For YSc2InN4 (Pmm2), the biaxial strain in the (001) plane is varied until the density comes to 5.529 g/cm³ within 0.010 g/cm³. Runs use GPAW with PBE. The available settings are 0, +0.8, +1.6 and +2.4 %. Runs at other settings are not possible.

The first run, at 0 %, gives 5.736 g/cm³. With the value too high, the search moves toward +0.8 % because stretching a crystal usually lowers its density. That run gives 5.669 g/cm³. The linear estimate from the last two runs is about +2.47 %. The next run uses the nearest available setting, +2.4 %, and gives 5.535 g/cm³. The result lies within the tolerance of the target, and the search stops after three runs.